The question addressed by these LDA calculations in GPAW is at which biaxial strain in the (010) plane the density of Ga3AlAs4 (Cm) equals 5.18 g/cm³, within a tolerance of 0.01 g/cm³. Runs can be performed at -4.5, -3, -1.5 and 0 %, and at no settings in between.

The first run, at 0 %, gives 4.98 g/cm³. At this point the result is too low. It is known that stretching a crystal usually lowers its density. This points the search toward -3 %, where the value is 5.18 g/cm³. This meets the target of 5.18 g/cm³ within the tolerance, so the search stops after two runs.